At which biaxial strain in the (0001) plane does the density of MoN (P6_3/mmc) come to 9.06 g/cm³, within 0.03 g/cm³? To answer this, PBE calculations are run in GPAW at several settings. The set of settings for which runs can be carried out is fixed to -2, -1, 0, +1 and +2 %.

The starting point is −2 %, and the result there is 9.36 g/cm³. A result that is too high can be corrected with a known relation, namely that stretching a crystal usually lowers its density. Following it, the search continues at 0 %, which gives 9.08 g/cm³. This value matches 9.06 g/cm³ within the tolerance, which ends the search.